# Search over biaxial strain in the (0001) plane for a target density of WS2 (P6_3/mmc)

Which biaxial strain in the (0001) plane gives WS2 (P6_3/mmc) a density of 7.892 g/cm³, within 0.020 g/cm³? Runs with PBE+D3(BJ) in VASP 6.6.1 settle it. Runs can be done only at 0, +1.2, +2.4 and +3.6 %.

A first calculation at +3.6 % yields 7.426 g/cm³. The current result is too low. Because stretching a crystal usually lowers its density, the step goes to +1.2 %. It gives 7.725 g/cm³.

From a straight line through the last two points, the target lies at about -0.1 %. At 0 %, the nearest available setting, the run gives 7.882 g/cm³. That meets the target 7.892 g/cm³ within the tolerance. Search complete after three runs.

All runs described above appear below in the order in which they were carried out.

```
strain (%)	density (g/cm³)
3.6	7.426
1.2	7.725
0	7.882
```